# Search among crystals that contain aluminium for a specified minimum direct gap

Among 12 crystals that contain aluminium, one is sought whose minimum direct gap equals 1.891 eV to within 0.200 eV. Calculations with PBE+D3(BJ) in GPAW are made for a single candidate at a time. Structural relaxation was carried out separately, with PBEsol, before the present calculations were run.

For each candidate, the mean atomic mass is available in advance, as follows.

| candidate | mean atomic mass (u) |
|---|---|
| Al3As2P (P3m1) | 44 |
| MgAl2O4 (spinel) | 20 |
| AlInO3 (R32) | 38 |
| MgAl3GaCdO8 (R3m) | 30 |
| Al3GaP4 (Cm) | 34 |
| AlGa3As3P (Pm) | 61 |
| AlGaS3 (Cm) | 39 |
| AlGaSe3 (Cm) | 67 |
| AlF3 (R-3c) | 21 |
| AlGaSbAs (R3m) | 73 |
| AlGaO3 (Cm) | 29 |
| InAlN2 (P-6m2) | 42 |

Among crystals that contain aluminium, a higher mean atomic mass has mostly gone with a smaller minimum direct gap in earlier results. This trend is used to choose which candidate to try.

1. The first candidate is AlGaSbAs, whose minimum direct gap comes out at 0.443 eV.
2. This is too low, so a crystal with a lower mean atomic mass comes next: AlGa3As3P, whose mean atomic mass is 61 u. It gives 0.958 eV.
3. Drawing a straight line through the two latest results gives a mean atomic mass of about 39 u. AlGaS3, with 39 u, is the nearest of those remaining and gives 1.401 eV.
4. The result lies below the target. The next choice, Al3GaP4, has a lower mean atomic mass of 34 u and gives 1.762 eV.

This crystal is therefore the one being looked for.